For MgGe2SnN4 (Cm), we seek the biaxial strain in the (001) plane at which the volume per atom comes to 13.756 Å³ within 0.040 Å³, using PBEsol calculations in VASP. Calculations are available only at -2.4, -1.2, 0, +1.2 and +2.4 %, so the answer must be chosen from these settings.

A first calculation at 0 % yields 13.323 Å³. The value so far is too low. Since stretching a crystal usually gives it more volume, the next run uses +1.2 %, which gives 13.548 Å³. From a linear estimate based on the last two runs, the target should lie near +2.3 %. The run at +2.4 %, the nearest available setting, gives 13.783 Å³. The result is within the tolerance, which ends the search after three runs.